The mean nearest-neighbour distance of AlSb (wurtzite) is to reach 2.7035 Å, within 0.0010 Å, by a suitable choice of biaxial strain in the (10-10) plane. Calculations with PET-OMat-S in UPET find it. We may compute the crystal at -2, -1, 0, +1 and +2 % and at no other setting.

Start at 0 %: the result is 2.6958 Å. Because stretching a crystal usually moves its atoms apart, a result that is too low calls for +1 % next. It gives 2.7000 Å.

A straight line through the last two runs reaches the target at about +1.8 %. The nearest available setting is +2 %, which gives 2.7037 Å. This matches 2.7035 Å within the tolerance, which ends the search.